We search 10 crystals that contain nitrogen for one with a transverse speed of sound of 1.596 km/s. A deviation of up to 0.040 km/s is accepted. Each candidate is calculated in turn with MACE-MPA-0 in MACE.

Before the search, the mean atomic mass is known for all candidates. Here are the values.

\begin{tabular}{lr}
\hline
candidate & mean atomic mass (u) \\
\hline
TaNbN2 (P-6) & 75.47 \\
Zr3HfCr2N6 (P-3m1) & 53.35 \\
V2InN (P6\_3/mmc) & 57.68 \\
YScC3N6 (Cm) & 23.09 \\
YScAlInN4 (Cm) & 41.46 \\
ZrTiNbN3 (Imm2) & 45.67 \\
AlIn5N6 (P31m) & 57.09 \\
HfTi3VN5 (Cm) & 44.31 \\
TiZnN2 (I-42d) & 35.32 \\
HgSiAsN (P3m1) & 79.40 \\
\hline
\end{tabular}

For crystals that contain nitrogen, earlier results link mean atomic mass and transverse speed of sound. When the mean atomic mass is higher, the transverse speed of sound is mostly lower. This guides the search.

The first candidate is HfTi3VN5. Its transverse speed of sound comes out at 4.274 km/s. This result is too high. A crystal with a higher mean atomic mass is tried next. That is TaNbN2, with a mean atomic mass of 75.47 u. It gives 2.942 km/s. The value lies above the target. So the next candidate should have a higher mean atomic mass. We take HgSiAsN, whose mean atomic mass is 79.40 u. The result is 1.588 km/s. This crystal meets the target within the tolerance. No further candidates are needed.